Task: find the share of Cu replaced by Ag at which the mean nearest-neighbour distance of Mg3Cu5 (C222) reaches 2.711 Å, within 0.007 Å. Calculations with LDA in VASP answer this. Only the following settings are available for runs: 0, 40, 60, 80 and 100 %.

Starting at 40 % gives 2.654 Å. Below target, direction unknown. Next run at 60 %: 2.693 Å. The trend is correct but the target is not reached. At 80 %: 2.710 Å. This is close enough to 2.711 Å. The search is complete.